This search covers 9 crystals of two elements. The target is a density of 4.24 g/cm³, within 0.40 g/cm³. We run CHGNet 0.3.0 in the chgnet package for one candidate at a time. For every candidate, the mean atomic mass is known in advance. Here it is.

\begin{tabular}{lr}
\hline
candidate & mean atomic mass (u) \\
\hline
NbRh3 (Cu3Au type) & 100.4 \\
ZnS (zinc blende) & 48.7 \\
MoO3 (ReO3 type) & 36.0 \\
PtTe (NiAs type) & 161.3 \\
BSb (zinc blende) & 66.3 \\
NbO2 (I4\_1/amd) & 41.6 \\
MnPt3 (Cu3Au type) & 160.0 \\
SrC2 (I4/mmm) & 37.2 \\
TiOs (CsCl type) & 119.0 \\
\hline
\end{tabular}

Among crystals of two elements, the density is mostly higher where the mean atomic mass is higher. This is known from earlier results. We choose candidates with it in mind.

Candidate 1 is NbO2. We get a density of 5.44 g/cm³. The value is above the target. So the next crystal should have a lower mean atomic mass. MoO3 has 36.0 u, and it gives 4.20 g/cm³. This matches the target of 4.24 g/cm³. The search ends here.